Exercise: matching an effective hole mass within a set of crystals of space group Cm

Using VASP 6.6.1 and r2SCAN+rVV10, the effective hole mass of 9 crystals of space group Cm is calculated candidate by candidate until one reaches 0.27 mₑ within 0.02 mₑ. Structural relaxation was not part of these runs: it had been done before with PBE+D3(BJ).

From earlier calculations we already have the minimum direct gap for every candidate:

| candidate | minimum direct gap (eV) |
|---|---|
| MgSn5O6 | 1.446 |
| PtSn2SeS5 | 1.335 |
| Al6Se5S | 1.820 |
| Bi2I3Br3 | 2.595 |
| In6Se5S | 0.767 |
| Mo4SeS7 | 1.514 |
| SiGe2P3 | 0.526 |
| ScAl2BN4 | 2.413 |
| Ga6Se5S | 1.307 |

Among crystals of space group Cm, earlier results show that the effective hole mass is mostly larger where the minimum direct gap is larger. This rule guides the search.

Starting with In6Se5S, the calculation gives an effective hole mass of 0.20 mₑ. To bring the value up, the next candidate has a larger minimum direct gap: Ga6Se5S (1.307 eV). It returns 0.28 mₑ. Since this crystal meets the target, the search is complete after two runs.